Of 13 crystals that contain nitrogen, one is sought whose basal-plane product of resistivity and mean free path is 21.0 ×10⁻¹⁶ Ω m², within 0.7 ×10⁻¹⁶ Ω m². Runs use r2SCAN in VASP 6.6.1, one candidate after another. The volume per atom of every candidate is already known from earlier calculations. The values are these.

```
candidate         volume per atom (Å³)
AlWN2 (P3m1)                    11.091
HfTiCN (P3m1)                   10.999
In2SbN (R3m)                    24.123
ZrHfRuN3 (P3m1)                 11.020
ZrMo2CN2 (P3m1)                 10.923
LaN2 (I4/mmm)                   14.412
Ti2N (rutile)                   12.329
ZrHfTiN3 (I4mm)                 11.174
Ca2N (R-3m)                     24.112
CsN2 (I4/mmm)                   25.776
Mo2N (rutile)                   12.409
Zr2HfCN2 (P-3m1)                12.252
AlInSbN (R3m)                   21.651
```

Earlier results for crystals that contain nitrogen show that those with a larger volume per atom mostly have a larger basal-plane product of resistivity and mean free path. This guides the choice here, though the rule is drawn from crystals that contain nitrogen only.

Starting with Ca2N, the result is 22.5 ×10⁻¹⁶ Ω m². That is too high, so next comes a crystal with a smaller volume per atom: AlInSbN, at 21.651 Å³. It gives 33.1 ×10⁻¹⁶ Ω m². For AlInSbN, the result moved away from the target rather than towards it. Volume per atom is therefore not the whole story. The search continues. Since the value is too high, Ti2N is chosen for its smaller volume per atom of 12.329 Å³. Its result is 21.4 ×10⁻¹⁶ Ω m². This is the crystal in question, and the search ends.